For W (bcc), we look for the biaxial strain in the (110) plane that brings the Fermi velocity to 8.034 ×10⁵ m/s, allowing a tolerance of 0.020 ×10⁵ m/s. Each run is a PBEsol calculation in the unnamed code. Calculations can be run only at the settings 0, +0.75, +1.5 and +2.25 %.

Our starting point is +1.5 %. There the result is 8.067 ×10⁵ m/s.

Since the result is too high and one run does not show which way to move, a second run follows at +2.25 %. It yields 7.988 ×10⁵ m/s.

Between +1.5 % and +2.25 % there is no further setting to try, and the target of 8.034 ×10⁵ m/s sits between their results without either one being close enough. We therefore report +1.5 %, whose result of 8.067 ×10⁵ m/s is the closer one. If the value changed linearly between the two, the target would be reached at about +1.81 %.